Adjustment of thickness of a film with (111) faces to reach a chosen surface energy for CoSi2 (fluorite)

The aim is to find the thickness of a film with (111) faces that brings the surface energy of CoSi2 (fluorite) to 0.858 J/m² within 0.002 J/m², using SevenNet-0 calculations performed in SevenNet 0.13.0. The available runs are restricted to the settings 6.2, 9.2, 12.3 and 15.4 Å.

The search starts at 6.2 Å, where the result is 0.948 J/m².
Because the initial run was made at the extreme setting and its value was too high, the search could continue in one direction only. At 9.2 Å the value is 0.897 J/m².
The direction of the last step was correct, but the target was not reached. Continuing to 15.4 Å gives 0.859 J/m².
This meets the target within the tolerance, and the search is concluded.

The runs described above are listed below in the order in which they were performed.

```
thickness (Å)  surface energy (J/m²)
6.2                            0.948
9.2                            0.897
15.4                           0.859
```